At what biaxial strain in the (0001) plane does the maximum zone-centre phonon frequency without LO shift of LiCl (wurtzite) reach 400.25 cm⁻¹, to within 1.00 cm⁻¹? We answer this with calculations using PBEsol in VASP. Only the settings -2.4, -1.6, -0.8 and 0 % are open to calculation, and no values in between can be tried.

The search opens with a run at 0 %, which gives 372.57 cm⁻¹. An extreme setting was used first, and it produced a value below what we want. The search can only go one way from there. The next run, with -1.6 %, gives 395.46 cm⁻¹. Right direction, not far enough. At -2.4 %, one step further, the result is 400.20 cm⁻¹. This is within the tolerance, and the search ends here after three runs.

Here are all the runs from this section, arranged in the order in which they were performed.

```
strain (%)  max. phonon at Γ, no LO shift (cm⁻¹)
0                                         372.57
-1.6                                      395.46
-2.4                                      400.20
```